Using VASP 6.6.1 and PBE, we look for the biaxial strain in the (0001) plane at which the calculated volume per atom of BaMg2Bi2 (P-3m1) equals 36.112 Å³, allowing a deviation of 0.100 Å³. The calculations in this exercise can only be run at the following settings: -3, -1.5, 0, +1.5 and +3 %.

The first calculation, at −1.5 %, yields 34.273 Å³. Our current result is too low, and we know that stretching a crystal usually gives it more volume. This tells us which side of the range to search, and the next run, with +1.5 %, gives 35.704 Å³. Fitting a straight line through the last two runs, we expect the target at about +2.4 %, so the next run is at +3 %, the nearest possible setting. It gives 36.403 Å³. The search ends without a match. The neighbouring settings +1.5 % and +3 % give results on either side of the target of 36.112 Å³, but neither falls within the tolerance. The closer of the two is +3 %, with 36.403 Å³, and a straight line between the two results would reach the target at about +2.4 %.